We look for the pressure that brings the lattice parameter c of Ti8CN3 (C222) to 5.78 Å, to within 0.01 Å, with PBEsol calculations run in Quantum ESPRESSO. No setting other than 0, 4, 8 and 12 GPa can be run.

Starting point: 12 GPa, giving 5.75 Å. The value so far is too low. Since pressure usually shortens the lattice parameters, the next setting is 8 GPa, which gives 5.78 Å. That meets the target 5.78 Å within the tolerance. Search complete after two runs.